## Finding the share of In replaced by Al that gives GaInAs2 (P3m1) a chosen mean nearest-neighbour distance

For GaInAs2 (P3m1) I look for the share of In replaced by Al at which the mean nearest-neighbour distance comes to 2.511 Å, within 0.002 Å, using PBEsol calculations in GPAW. For this question I work with the settings 0, 33.3, 66.7 and 100 % only, because those are the ones at which a run can be done.

The first run, at 100 %, gives 2.460 Å. My first run used a setting at one end of the range, and the value came out too low. That leaves settings on one side only, so I try 66.7 % next, which gives 2.471 Å. That moved in the right direction, though not far enough. The next run is at 33.3 %, further on, and gives 2.481 Å. Right direction, too small a step. Moving on to 0 %, I find 2.510 Å. The result lies within the tolerance of the target, so I am done after four runs.